Search over thickness of a film with (11-20) faces for a target electron affinity of MgZnTe2 (P3m1)

The aim was to find the thickness of a film with (11-20) faces at which the electron affinity of MgZnTe2 (P3m1) reached 2.736 eV, within 0.020 eV. This was determined by calculations with PBE0@PBE in GPAW. The crystal structures had been relaxed beforehand with PBE. The calculations were restricted to 6.7, 8.9, 11.2 and 13.4 Å, and no other settings were available.

The initial setting was 13.4 Å, for which 3.058 eV was obtained. Because the opening run sat at an extreme of the range and its result exceeded the target, the search continued from the one side left open. Setting 8.9 Å was tried next and yielded 2.868 eV. The change was in the right direction but insufficient, so the setting was moved on to 6.7 Å, which gave 2.749 eV. This value satisfied the tolerance set for the target, and the search finished after three runs in total.

The following table records every run in the sequence in which it was carried out.

| thickness (Å) | electron affinity (eV) |
|---|---|
| 13.4 | 3.058 |
| 8.9 | 2.868 |
| 6.7 | 2.749 |